Finding a crystal with a given formation energy among crystals of three elements

Among 11 crystals of three elements, we looked for one with a formation energy of −2.46 eV/atom, allowing 0.10 eV/atom, and evaluated the candidates one by one with PBEsol in VASP.

For each candidate the mean nearest-neighbour distance is already known from earlier calculations:

```
candidate         structure  mean nearest-neighbour distance (Å)
ScFeS3     cubic perovskite                                2.390
TiTaO4               I4_1md                                1.990
CaHfPt10             P6/mmm                                2.700
KCrF3      cubic perovskite                                2.232
NbNO                 P2_1/c                                2.004
Sn4PbSe5             I4/mmm                                2.967
MoTeO6               P4/mmm                                1.890
AlIn3Sb4              Pm-3m                                2.981
Zr6ZnNi                Pm-3                                2.737
NiIrGe               Pmn2_1                                2.430
HfWO4                 I-4m2                                2.010
```

In earlier results for crystals of three elements, the formation energy was mostly higher where the mean nearest-neighbour distance was larger. The search uses this as a guide. The first candidate is HfWO4, whose formation energy comes out as −2.59 eV/atom. Since the result is too low, we chose KCrF3, whose mean nearest-neighbour distance is larger at 2.232 Å, and obtained −2.46 eV/atom. This lies within the tolerance around the target of −2.46 eV/atom, so this crystal is the one sought, found after two runs.